Progress on adjusting biaxial strain in the (0001) plane to bring the basal-plane lattice thermal conductivity at 300 K of AlCuO2 (R-3m) to a target value

The question for AlCuO2 (R-3m) is at which biaxial strain in the (0001) plane its basal-plane lattice thermal conductivity at 300 K reaches 47.5 W/(m K), within 0.6 W/(m K). We answer it with PET-OMAD-S calculations in UPET. The calculations can be done at -0.5, 0, +0.5 and +1 % and at no other settings.

At 0 %, the starting point, the result is 43.4 W/(m K). This is too low. A single run says nothing about which way the value moves, so we tried -0.5 % as well and got 47.7 W/(m K). That meets the target of 47.5 W/(m K) within the tolerance, which ends the search after two runs.